Using PBEsol in VASP, runs on ZnGa4CdO8 (F-43m) are made at several values of share of Ga replaced by Al until the lattice parameter a comes to 8.4981 Å, within 0.0100 Å. Calculations could be carried out only at the following settings: 0, 25, 50, 75 and 100 %.

Starting at 100 %, the calculation yielded 8.2557 Å. Since the first run already sat at the end of the range and fell short of the target, the only settings left to test are on the opposite side. Setting 75 % was taken next and gave 8.3178 Å. The last two results, joined by a straight line, indicate roughly 2 %. At 0 %, the closest setting, the result was 8.5031 Å. The target is thus met within the tolerance, and the search concludes.